One at a time, candidates from 11 crystals of space group Immm are calculated with r2SCAN in the unnamed code, until one shows a formation energy of -2.54 eV/atom within 0.10 eV/atom. Earlier calculations provide the mean nearest-neighbour distance for all candidates, shown in the table.

| candidate | mean nearest-neighbour distance (Å) |
|---|---|
| Al2Se3 | 2.512 |
| Lu2Se3 | 2.789 |
| Ti3WO8 | 1.960 |
| KNaBi8I2O12 | 2.350 |
| HfSn3O8 | 2.064 |
| Cu2Ru | 2.476 |
| Si3GeO8 | 1.773 |
| Nb2PtSi2 | 2.480 |
| Sc2Se3 | 2.687 |
| HfVSn2O8 | 1.993 |
| NbWSi2 | 2.545 |

The choice is guided by a trend seen in earlier results for crystals of space group Immm: those with a larger mean nearest-neighbour distance mostly show a higher formation energy.

The search starts with NbWSi2, whose formation energy comes out as -0.03 eV/atom. To bring the value down, a crystal with a smaller mean nearest-neighbour distance is chosen: Si3GeO8, at 1.773 Å. It gives -2.59 eV/atom. This crystal is the one that was looked for, so the search ends after two runs.